## Target elastic constant C33: a search among crystals of three elements

The question is which of 14 crystals of three elements has an elastic constant C33 of 81 GPa, within 10 GPa. We calculate the elastic constant C33 one candidate at a time with SevenNet-l3i5 in SevenNet. We already have the mean nearest-neighbour distance of every candidate from earlier calculations. The table sums it up.

```
candidate          mean nearest-neighbour distance (Å)
Mn2Ni5Pt (P4/mmm)                                 2.53
Ta2NbN3 (P-6)                                     2.09
YAgO2 (R-3m)                                      2.14
Hf4TiN5 (R-3m)                                    2.24
GeSb2S4 (R-3m)                                    2.54
SiGeSn2 (P3m1)                                    2.60
ZnCoTe2 (P-3m1)                                   2.67
ZrSiC2 (R3m)                                      1.99
Co6NiPt (P-6m2)                                   2.50
InCu2N (R-3m)                                     2.27
GaNi6Sn (P-6m2)                                   2.53
Mn2CoPd (P4/mmm)                                  2.55
CdCuO2 (R3m)                                      2.05
CoCu5Sn6 (R-3)                                    2.56
```

For crystals of three elements, earlier results point to a trend: as the mean nearest-neighbour distance goes up, the elastic constant C33 mostly goes down. So a larger mean nearest-neighbour distance suggests a lower elastic constant C33, and we pick accordingly.

Our first run is on Co6NiPt, which gives 382 GPa. The result is above target, so a larger mean nearest-neighbour distance is called for. SiGeSn2 has 2.60 Å and comes out at 105 GPa. Since the value is too high, we try ZnCoTe2, which has a larger mean nearest-neighbour distance of 2.67 Å. Result: 80 GPa. This crystal fits the requirement, which wraps up the search after three runs.